# Finding the strain along [11-20] under uniaxial stress that gives GaInN2 (P3m1) a chosen band gap

For GaInN2 (P3m1) we are looking for the strain along [11-20] under uniaxial stress that gives a band gap of 0.98 eV, with a tolerance of 0.01 eV. The calculations use GLLB-SC in GPAW. The geometry of each crystal comes from an earlier relaxation with PBEsol. The list of possible settings is short: -3, -2, -1 and 0 %. Nothing outside that list can be run.

We begin at 0 %, which gives 1.06 eV. Starting at the edge of the available settings gave a value above what we want. Nothing lies past that edge, so the search can only continue inward, with -1 %. That run gives 1.02 eV. The linear estimate from the last two runs is about -2.0 %. We take -2 %, the nearest setting we have, which gives 0.98 eV. Close enough, so no further runs are needed.